Target density for FeCo2Ni (C2/m): a scan over strain along [010] under uniaxial stress

This search looks for the strain along [010] under uniaxial stress that brings the density of FeCo2Ni (C2/m) to 8.703 g/cm³. A deviation of up to 0.009 g/cm³ is accepted. All runs use PET-OMat-S in UPET 0.3.1. Calculations could be carried out at -1.5, 0, +1.5 and +3 % and at no other settings.

At +3 %, the calculation yields 8.635 g/cm³.

The value obtained so far is too low. Since stretching a crystal usually lowers its density, the search moves to 0 %. This run gives 8.720 g/cm³.

The results at 0 % and +3 % bracket the target. So +1.5 %, which lies in between, is tried next. The result is 8.674 g/cm³.

The settings 0 % and +1.5 % are neighbours, and their results bracket the target of 8.703 g/cm³. Both results miss the tolerance. The closest result, 8.720 g/cm³, comes from 0 %. Interpolating linearly between the two gives an estimate of about +0.6 %.

Each run mentioned so far appears in the table below. Rows follow the order in which the runs were made.

```
strain (%),density (g/cm³)
3,8.635
0,8.720
1.5,8.674
```